Finding the pressure that gives Si2N2O (Cmc2_1) a chosen lattice parameter a

This search asks which pressure gives Si2N2O (Cmc2_1) a lattice parameter a of 8.5665 Å, with a tolerance of 0.0200 Å. The answer comes from a series of calculations with PBE+D3 in CP2K. Only 0, 5, 10 and 15 GPa are available as settings for the runs, and any answer must be chosen from among them.

To get started, we calculate at 0 GPa and obtain 8.9236 Å. Because the current value is too high, we need to push it the other way. Here a basic physical fact helps: pressure usually shortens the lattice parameters. Following it, we choose 5 GPa and obtain 8.7987 Å.

Using a straight line through the last two points, we estimate that the target lies at about 14.3 GPa. The run at 15 GPa, the nearest available setting, yields 8.5579 Å. This is close enough to 8.5665 Å to count as a match, so no further runs are needed. In total we made three runs.